**Search among crystals that contain oxygen for a crystal with a specified density**

We searched 14 crystals that contain oxygen for a crystal whose density equals 4.4 g/cm³ to within 0.2 g/cm³, calculating one candidate at a time with PBE in CP2K.

The following table gives the mean atomic mass of each candidate, which was available beforehand.

```
candidate,mean atomic mass (u)
Ti2SiO (Cmmm),34.95
LiZr2AsO6 (P4/mmm),36.03
ScCuSeO (Pmm2),50.87
Li2InRhO4 (P-3m1),36.95
InAg3O2 (R-3m),78.40
ScCuW2O8 (P2),50.35
TiO2 (Fd-3m),26.62
ZrHfSO (P-6m2),79.44
LiNiIO6 (P312),32.06
Y6WO12 (R-3),47.86
Ba2TiMoO6 (P4/mmm),51.45
TiH2O (P4/mmm),16.47
Zr7As4O8 (P-1),56.12
Si2SnCO8 (P3),26.24
```

Candidates were selected using the trend found earlier for crystals that contain oxygen: a higher mean atomic mass mostly came with a higher density.

The search began with Zr7As4O8, which gave 5.5 g/cm³.

The value was above the target. A crystal with a lower mean atomic mass, Y6WO12 at 47.86 u, was calculated next and yielded 5.8 g/cm³.

Contrary to the expected trend, Y6WO12 gave a value further from the target, which showed that the mean atomic mass was not the sole factor. The search was continued. Since the value exceeded the target, the next candidate had a lower mean atomic mass. This was Ti2SiO (34.95 u), which gave 4.1 g/cm³.

According to a linear estimate, the target corresponded to a mean atomic mass of about 37.23 u. The next candidate was Li2InRhO4 (36.95 u), which gave 4.7 g/cm³.

As the last result was too high, the search moved to a lower mean atomic mass and took LiZr2AsO6 (36.03 u), giving 4.3 g/cm³.

With this result, the crystal that was looked for had been found.